The aim is to find the pressure at which Co2Cu (I4/mcm) has a mean nearest-neighbour distance of 2.223 Å, within 0.002 Å. Method: PBE in VASP. Calculations can be done at 0, 3, 6, 9 and 12 GPa and at no other setting.

Starting at 0 GPa gives 2.250 Å. The current value is too high. It is known that pressure usually brings the atoms closer together. This points to 6 GPa, and the run there gives 2.231 Å.

By a straight line through the last two points, the target lies at about 8.5 GPa. 9 GPa is the nearest setting and gives 2.222 Å. This meets the target of 2.223 Å within the tolerance, and the search ends after three runs.